## Tuning the mean nearest-neighbour distance of NaSbO3 (Cmcm) by strain along [010] under uniaxial stress

Which strain along [010] under uniaxial stress gives NaSbO3 (Cmcm) a mean nearest-neighbour distance of 2.0682 Å, within 0.0009 Å? Runs with PBEsol in VASP settle it. The available settings are -2, -1, 0, +1 and +2 %, and no others can be run.

At 0 % the result is 2.0654 Å. The current value is too low. It is known that stretching a crystal usually moves its atoms apart. This points to +2 %, and the run there gives 2.0721 Å. The last two results, joined by a straight line, hit the target at about +0.8 %. A run at +1 %, the nearest setting, gives 2.0686 Å. The result lies within the tolerance, so no further run is needed.